For K2TeOF4 (Cmcm), we seek the pressure at which the band gap equals 6.50 eV within 0.01 eV, using HSE06@PBE calculations in GPAW. All geometries had been relaxed with r2SCAN prior to the calculations reported here. For reference, the available settings are 0, 1.5, 3 and 4.5 GPa, and no others.

At 0 GPa, the first calculation yields 6.54 eV. A value above the target at the outermost setting leaves settings on one side only. The next, 3 GPa, yields 6.44 eV.

A straight line through the last two runs reaches the target at about 1.2 GPa. The nearest available setting is 1.5 GPa, which gives 6.50 eV. That is close enough to the target of 6.50 eV, and the search stops here.